Screening crystals of space group P3m1 by mean nearest-neighbour distance

This search asks which of 13 crystals of space group P3m1 has a mean nearest-neighbour distance of 1.936 Å to within 0.030 Å. Candidates are calculated one by one with PBE, using Quantum ESPRESSO. Below, each candidate is shown with its mean atomic mass, which is known beforehand.

```
candidate  mean atomic mass (u)
Ga3As2P                    65.0
NaLiSe2                    47.0
NbCrN2                     43.2
In2CuSn                   103.0
Ti2V3MoN6                  35.7
Al2GaAs2N                  47.9
TiSiC2                     25.0
Zn3HgO4                    57.6
ScCuTe2                    90.9
Cd3Se2S                    87.9
Ga2PN                      46.1
Cd2TeSe                   107.8
Al5InP3N3                  32.1
```

For crystals of space group P3m1, earlier results suggest that the mean atomic mass and the mean nearest-neighbour distance tend to rise together. That helps in choosing which candidate to try. First we calculate Cd2TeSe and obtain 2.734 Å. Too high, so we pick a lower mean atomic mass. For NbCrN2, with 43.2 u, we get 1.930 Å. This is the crystal we were after, which ends the search after two runs.